## Identifying, among crystals of four elements, a crystal with a specified effective electron mass

Among 10 crystals of four elements, a crystal is sought with an effective electron mass of 0.129 mₑ, within a tolerance of 0.020 mₑ. The effective electron mass of each candidate is calculated in turn with optB86b-vdW, using VASP. The geometries were not optimised in this step, having previously been relaxed with PBEsol. Previous calculations supply the following values of the minimum direct gap for the candidates.

| candidate | structure | minimum direct gap (eV) |
|---|---|---|
| KLaSn2O6 | P4/mmm | 2.198 |
| Ca2ZrGeO6 | Amm2 | 3.321 |
| KLuCdH6 | P3m1 | 1.492 |
| TiSnPb2O6 | Amm2 | 2.305 |
| Mg2Cd2Te3Se | C2 | 1.424 |
| LaYAl2O6 | I-42m | 3.710 |
| Ca4SbBr2N | I-4m2 | 1.479 |
| Zr2TiPb3O9 | Pm | 2.798 |
| KLuMgH6 | P3m1 | 2.405 |
| ZrGePb2O6 | Amm2 | 2.508 |

Earlier results for crystals of four elements show that those with a larger minimum direct gap mostly have a larger effective electron mass, and this guides the choice of candidates. The first candidate is KLuMgH6, for which the effective electron mass comes out as 0.480 mₑ. The result lies above the target. A candidate with a smaller minimum direct gap is therefore selected, namely Mg2Cd2Te3Se, at 1.424 eV, and its calculation yields 0.131 mₑ. The result matches the target of 0.129 mₑ, so this crystal is the one sought.